# Finding a crystal with a set volume per atom among crystals that contain tin

Using PET-OMat-S in UPET 0.3.1, I calculate the volume per atom of one candidate at a time, looking among 12 crystals that contain tin for a value of 23.203 Å³ within 0.900 Å³.

For guidance, here is the mean atomic mass of each candidate, known beforehand.

| candidate | structure | mean atomic mass (u) |
|---|---|---|
| SiSnC2 | P-4m2 | 43 |
| GeSnSe2 | R-3m | 87 |
| Cu3Au3Sn2 | Pm | 127 |
| ZrNiSn | half-Heusler | 90 |
| Ce2SnO6 | P-3m1 | 55 |
| GeSn2Pb3 | P3m1 | 155 |
| Si3Ge2Sn | Imm2 | 58 |
| CuAg3Sn4 | P-3m1 | 108 |
| ZnSnO3 | C2/m | 46 |
| BaSn2PbO6 | I-42m | 68 |
| Au5PdSn2 | Pmm2 | 166 |
| Si2Sn3Pb3 | Pmm2 | 129 |

Earlier results for crystals that contain tin show that those with a higher mean atomic mass mostly have a larger volume per atom. I use this to guide the choice. The first candidate is Ce2SnO6, and its volume per atom comes out as 12.918 Å³. The result is below the target. Next is CuAg3Sn4, whose mean atomic mass is higher at 108 u. It gives 23.009 Å³. That puts it within the tolerance of the target, so this is the crystal sought, found after two runs.